**Search for the biaxial strain in the (001) plane that gives InAlN2 (I-42d) a target density**

Sought: the biaxial strain in the (001) plane at which the density of InAlN2 (I-42d) reaches 5.499 g/cm³, within 0.006 g/cm³. This is answered by calculations with MACE-MPA-0+D3(BJ) in MACE 0.3.16. Runs can be performed at the following settings only: 0, +1.2, +2.4 and +3.6 %.

First, 0 % is tried, giving 5.580 g/cm³.

So far the result is too high. It is known that stretching a crystal usually lowers its density. The next setting was therefore +1.2 %, which gave 5.538 g/cm³.

A linear estimate from the last two runs puts the target near +2.3 %. The closest setting available is +2.4 %, which gives 5.499 g/cm³.

This result lies within the tolerance, so no further runs are needed. Total: three runs.